At which share of Ga replaced by Al does the refractive index of LiGaO2 (R-3m) come to 1.822, within 0.008? Calculations with PBEsol in VASP 6.6.1 answer the question. The data set contains runs at 0, 33.3, 66.7 and 100 % only.

The search begins at 100 %, which gives 1.764. A value that is too low at the outermost setting leaves only one direction open. The search therefore tries 33.3 % next and obtains 1.878. A straight line through the two latest runs hits the target at roughly 66 %. At 66.7 %, the nearest available setting, the result is 1.821. This lies within the tolerance, so the search stops.

All runs mentioned above appear in the table below, from first to last.

```
share replaced (%)  long-wavelength refractive index
100                                            1.764
33.3                                           1.878
66.7                                           1.821
```